Target: a volume per atom of 10.30 Å³ (tolerance 0.30 Å³) among 10 crystals that contain nickel. I run PBE+U in VASP on one candidate after another. For all candidates the mean atomic mass is known beforehand, as listed here:

| candidate | structure | mean atomic mass (u) |
|---|---|---|
| Cs3Mn2NiF9 | R-3m | 49.22 |
| Ni4Sn2As2O13 | Imm2 | 39.52 |
| Li3Ni2BiO6 | C2/m | 36.93 |
| Gd2NiPtP2 | Pmc2_1 | 105.04 |
| Li2VNi3O8 | P2/c | 26.35 |
| Ca4Fe8NiO17 | P1 | 31.26 |
| Na2NiBiF7 | Ima2 | 40.60 |
| CrGaNi2O5 | P6_3/mmc | 35.46 |
| EuIn6Ni3 | Pmmn | 101.70 |
| CoNi2OF4 | Cmc2_1 | 33.54 |

In earlier results for crystals that contain nickel, mean atomic masses and volumes per atom mostly rise together, a higher mean atomic mass with a larger volume per atom. That guides which candidate I try.

1. I start with Ni4Sn2As2O13: 11.28 Å³.
2. Above target, so I go to CoNi2OF4, with a lower mean atomic mass of 33.54 u, and get 12.63 Å³.
3. For CoNi2OF4 the value went the wrong way despite its mean atomic mass, so the rule of thumb does not hold every time. The search continues. Since the value is too high, I pick Li2VNi3O8, whose mean atomic mass is lower at 26.35 u. Result: 10.56 Å³.

It matches 10.30 Å³ within the tolerance, so this is the crystal I wanted.